Target: a density of 5.29 g/cm³ for GaInAs2 (P-4m2), within 0.01 g/cm³. Setting varied: biaxial strain in the (001) plane. Method: PBE in GPAW. Values are available at -1.5, -0.75, 0, +0.75 and +1.5 %. Other settings have no entries.

Run 1 is at 0 %. The result is 5.21 g/cm³. The last value was too low. It is known that stretching a crystal usually lowers its density. The next run therefore uses -0.75 %, and the result is 5.25 g/cm³. Drawing a straight line through the last two results puts the target near -1.50 %. The closest setting we can use is -1.5 %. The result is 5.29 g/cm³. This is within the tolerance. The search ends here.